# Controlling the lattice parameter c of NbW (Amm2) through the share of Nb replaced by Ta

We searched for the share of Nb replaced by Ta that brought the lattice parameter c of NbW (Amm2) to 6.9333 Å, within 0.0030 Å, using LDA calculations performed with SIESTA 5.4.2. The grid of settings comprised 0, 16.7, 66.7, 83.3 and 100 % only.

The search began at 100 %, where the value was 6.9203 Å. The starting run was made at the end of the available range, and its value was too low. Only settings on one side were left, and 83.3 % was tried next. It gave 6.9320 Å. This met the target: at 83.3 %, the value was 6.9320 Å, after two runs in total.